## Adjusting biaxial strain in the (001) plane to reach a chosen minimum direct gap for Li2CN2 (I4/mmm)

Runs with r2SCAN in VASP 6.6.1 are used to pin down the biaxial strain in the (001) plane at which the minimum direct gap of Li2CN2 (I4/mmm) equals 4.13 eV, to within 0.01 eV. Worth bearing in mind that runs are limited to -3, -1.5, 0, +1.5 and +3 %.

At 0 % the calculation returns 4.07 eV. As the value is too low and a single run gives no direction, the next run is at +3 %. It comes out at 3.97 eV. On a straight line through the last two results, the target would lie at about −1.8 %. The nearest setting to hand is −1.5 %. It gives 4.13 eV. That is within the tolerance of the target, so the search stops here after three runs.